Here it is shown how one of 9 crystals that contain arsenic can be found with a longitudinal speed of sound within 0.100 km/s of 3.957 km/s. Each calculation is made with PBEsol in VASP 6.6.1 and covers a single candidate.

The table below gives the mean nearest-neighbour distance for each candidate, as obtained in earlier calculations.

```
candidate            mean nearest-neighbour distance (Å)
NbSiAs (P4/nmm)                                   2.5938
AlB3As4 (P-43m)                                   2.1569
MgGeAs2 (I-42d)                                   2.4824
NaSr2AsI2 (P-6m2)                                 3.1696
RuAsS (P2_1/c)                                    2.3263
Al3InSbAs3 (Cm)                                   2.5030
TaAs2 (I4/mmm)                                    2.7597
Mg4Ag4Sb3As (P-43m)                               2.7537
B3Sb2As (Imm2)                                    2.1360
```

In earlier results for crystals that contain arsenic, crystals with a larger mean nearest-neighbour distance mostly showed a lower longitudinal speed of sound. Candidates are therefore picked with this trend in mind. The first candidate is Al3InSbAs3, for which a longitudinal speed of sound of 4.927 km/s is obtained. The result lies above the target. For this reason Mg4Ag4Sb3As is taken next, as its mean nearest-neighbour distance is larger (2.7537 Å). A value of 3.891 km/s is obtained. This result lies within the tolerance, and the search among the crystals is stopped here after two runs.